## Screening crystals with the half-Heusler structure for a target density

The 14 crystals with the half-Heusler structure are searched for a density of 2.4 g/cm³, within 0.3 g/cm³, by calculating one candidate at a time with rev-vdW-DF2 in CP2K.

Each candidate's mean atomic mass is known beforehand and listed below.

```json
[
  {"candidate": "TiPtGe", "mean atomic mass (u)": 105},
  {"candidate": "LiCdAs", "mean atomic mass (u)": 65},
  {"candidate": "LuPtBi", "mean atomic mass (u)": 193},
  {"candidate": "AlCuRu", "mean atomic mass (u)": 64},
  {"candidate": "LiAlC", "mean atomic mass (u)": 15},
  {"candidate": "VRuSi", "mean atomic mass (u)": 60},
  {"candidate": "NbRuSi", "mean atomic mass (u)": 74},
  {"candidate": "LuPdBi", "mean atomic mass (u)": 163},
  {"candidate": "AlCuIr", "mean atomic mass (u)": 94},
  {"candidate": "LiMgP", "mean atomic mass (u)": 21},
  {"candidate": "ScPtSb", "mean atomic mass (u)": 121},
  {"candidate": "YAuSn", "mean atomic mass (u)": 135},
  {"candidate": "HfPdSi", "mean atomic mass (u)": 104},
  {"candidate": "ScNiSb", "mean atomic mass (u)": 75}
]
```

Among crystals with the half-Heusler structure, those with a higher mean atomic mass have mostly had a higher density in earlier results, and the choice of candidates follows this.

For AlCuRu, the first candidate, the density is 7.0 g/cm³. The result is too high, so LiAlC follows, with a lower mean atomic mass of 15 u. It yields 2.6 g/cm³. With the result inside the tolerance of the target, this crystal is the one sought. The search took two runs.